Runs with PET-OMAD-S in UPET are used to find the thickness of a film with (11-20) faces at which NaBiS2 (R-3m) reaches a mean nearest-neighbour distance of 2.6892 Å. A deviation of up to 0.0060 Å is accepted. Runs are possible only at 4.1, 8.1, 12.2 and 16.3 Å.

The search begins with a run at 12.2 Å, which gives 2.6628 Å.
This lies below the target. A second run at 16.3 Å should show which way to go. It yields 2.6916 Å.
This falls within the tolerance of the target value, 2.6892 Å. The search ends after two runs.